# Target density among crystals of space group P6_3/mmc

Which of 11 crystals of space group P6_3/mmc has a density of 4.2 g/cm³, to within 0.3 g/cm³? Calculations with LDA in GPAW, one candidate at a time, answer this.

For every candidate, the mean atomic mass is known in advance and is listed below.

```
candidate  mean atomic mass (u)
BaAuSb                      152
Nb2PC                        57
BaAuAs                      136
AgSiB                        49
TaSe2                       113
Na3As                        36
Li3As                        24
ZrClF                        49
CuSiB                        34
InNi2                        77
BaAuP                       122
```

Among crystals of space group P6_3/mmc, a higher mean atomic mass has mostly gone with a higher density in earlier results. We use this to choose the next candidate.

1. Starting with BaAuAs, the result is 8.7 g/cm³.
2. The result is too high. Choosing a lower mean atomic mass, we take Nb2PC, whose mean atomic mass is 57 u, and get 7.3 g/cm³.
3. This is above the target, so we move to a crystal with a lower mean atomic mass, namely Li3As (24 u), which gives 2.6 g/cm³.
4. This is below the target, so we move to a crystal with a higher mean atomic mass, namely AgSiB (49 u), which gives 6.1 g/cm³.
5. Since the value is too high, a crystal with a lower mean atomic mass comes next. That is CuSiB, at 34 u, and it yields 5.0 g/cm³.

The search has ended without a match. Going by the results so far and the rule that guided the search, the crystal we are after should have a mean atomic mass between 24 u and 34 u, but none of the untried candidates falls in that range. The nearest result was for CuSiB, at 5.0 g/cm³.